Finding the uniaxial strain along z at which CuScO2 (P6_3/mmc) reaches a given energy above the undeformed crystal

At what uniaxial strain along z does the energy above the undeformed crystal of CuScO2 (P6_3/mmc) reach 15 meV/atom, to within 1 meV/atom? We answer this with calculations using PBEsol in the unnamed plane-wave code. We are restricted to the settings -3, -2.25, -1.5 and −0.75 %, and no other runs can be performed.

At −0.75 %, the starting point, the result is 1 meV/atom. At this stage the value is too low. It is known that the energy rises as the crystal is deformed further, and so the setting −2.25 % should bring the value closer to the target. The run gives 8 meV/atom. The last step went the right way but not far enough, so we continue further to −3 %. This gives 14 meV/atom. The result lies within the tolerance, and the search for 15 meV/atom is complete after three runs.